Share of Pt replaced by Au required for a target lattice parameter c in PtMo (Pmma)

This section finds, by CHGNet 0.3.0 calculations in the chgnet package, the share of Pt replaced by Au at which the lattice parameter c of PtMo (Pmma) comes within 0.003 Å of 4.953 Å. Calculations are available only at 0, 6.25, 12.5 and 25 %.

Run 1: 12.5 %, result 4.988 Å. The result lies above the target. To find out which way the value moves, a run at 0 % is made, giving 4.953 Å. This meets the target within the tolerance. No further runs were made.